The task is to find the share of S replaced by P that brings the entropy at 298 K of YS (rock salt) to 27.7 J/(K·mol of atoms) within 0.1 J/(K·mol of atoms). I use PBEsol in VASP for each run. Only the following settings can be computed: 0, 25, 50, 75 and 100 %.

At 25 % I obtain 28.6 J/(K·mol of atoms).

The value is above the target. To learn which direction lowers it, I run a second point at 50 % and get 28.0 J/(K·mol of atoms).

The result improved but is not there yet, so I continue in the same direction to 75 %, finding 27.7 J/(K·mol of atoms).

With this I have met the target of 27.7 J/(K·mol of atoms) after three runs.